Among 13 crystals of three elements, we seek one whose bulk modulus equals 30 GPa within 7 GPa, evaluating the candidates one after another with MACE-MPA-0 in MACE 0.3.16.

The volume per atom of each candidate is known from earlier calculations and is listed in the following table.

<table>
<tr><th>candidate</th><th>structure</th><th>volume per atom (Å³)</th></tr>
<tr><td>Al2B3As5</td><td>R3m</td><td>17.61</td></tr>
<tr><td>In2Cd2O5</td><td>P6_3/mmc</td><td>15.34</td></tr>
<tr><td>Sc2Sn2O7</td><td>Fd-3m</td><td>12.10</td></tr>
<tr><td>Mg5ZnSe6</td><td>C2/m</td><td>20.59</td></tr>
<tr><td>In2CdS4</td><td>I-4</td><td>26.97</td></tr>
<tr><td>Ge3PbO8</td><td>Cmmm</td><td>10.90</td></tr>
<tr><td>Nb2SbC</td><td>P6_3/mmc</td><td>16.11</td></tr>
<tr><td>BeCuO2</td><td>I-42d</td><td>8.99</td></tr>
<tr><td>Mg3Mn2Ni</td><td>P4/mmm</td><td>16.16</td></tr>
<tr><td>In4As3P</td><td>Pm</td><td>28.87</td></tr>
<tr><td>Si9GeSn2</td><td>P31m</td><td>22.95</td></tr>
<tr><td>Li6BiSb</td><td>Pmmn</td><td>18.29</td></tr>
<tr><td>V3WSi8</td><td>Immm</td><td>12.95</td></tr>
</table>

The choice of candidates was guided by earlier results for crystals of three elements, in which a larger volume per atom mostly came with a lower bulk modulus.

The first candidate is In2Cd2O5, whose bulk modulus comes out as 117 GPa.

The result is above the target, so Mg5ZnSe6, with a larger volume per atom of 20.59 Å³, is calculated next and gives 63 GPa.

The straight line through the last two points reaches the target at a volume per atom near 23.80 Å³, and Si9GeSn2, whose volume per atom of 22.95 Å³ is closest among those left, yields 76 GPa.

With Si9GeSn2, the result moves away from the target despite the rule of thumb, so the volume per atom is not the only factor. The search goes on. Since the result lies above the target, we turn to a crystal with a larger volume per atom, namely In2CdS4 (26.97 Å³), which yields 31 GPa.

The search thus ends with this crystal as the one that was sought.